Finding the share of Co replaced by Pd for a set lattice parameter a in FeCo5 (Cm)

Runs with PBEsol in VASP determine the share of Co replaced by Pd at which FeCo5 (Cm) has a lattice parameter a of 10.0496 Å, within 0.0300 Å. Runs are possible at 0, 20, 60, 80 and 100 % only.

A first run at 60 % returns 9.5169 Å.

The value is too low, and a single run gives no direction, so the next run uses 80 %. It yields 10.0434 Å.

This meets the target of 10.0496 Å within the tolerance, so no further run follows.